**Finding the biaxial strain in the (010) plane that gives Zr2ZnNiGe2 (Immm) a target density**

Here I determine, with PET-MAD-S 1.6 calculations in UPET 0.3.1, the biaxial strain in the (010) plane at which Zr2ZnNiGe2 (Immm) has a density of 7.76 g/cm³ within 0.02 g/cm³. Runs were possible only at -2.4, -1.6, -0.8 and 0 %, so the answer is limited to these settings.

My first run is at 0 % and yields 7.63 g/cm³.

The last result was too low. Since stretching a crystal usually lowers its density, the target lies toward -1.6 %, and that run gave 7.79 g/cm³.

The target lies between the results at -1.6 % and 0 %, so I try -0.8 %, which lies between them. It gives 7.71 g/cm³.

No setting meets the tolerance. The target of 7.76 g/cm³ lies between the results for -1.6 % and -0.8 %, which are neighbours, but neither is close enough. The closest is -1.6 % with 7.79 g/cm³, and a straight line between the two results reaches the target at about -1.30 %.

The table below lists all runs described above, in the order I made them.

| strain (%) | density (g/cm³) |
|---|---|
| 0 | 7.63 |
| -1.6 | 7.79 |
| -0.8 | 7.71 |